At which strain along [010] under uniaxial stress does NiRuSiGe (P2_1) attain a transverse strain of -0.373 % (tolerance 0.040 %)? This is addressed with PBE calculations performed in CP2K. Calculations are available only at the following settings: -1, -0.5, +0.5 and +1 %.

At +0.5 %, the initial calculation yields -0.178 %.

It is known that a crystal that is stretched in one direction usually shrinks across it. As the value so far is too high, the search moves to +1 %, which gives -0.372 %. The setting +1 % yields -0.372 %, which satisfies the target of -0.373 %. Two runs were needed.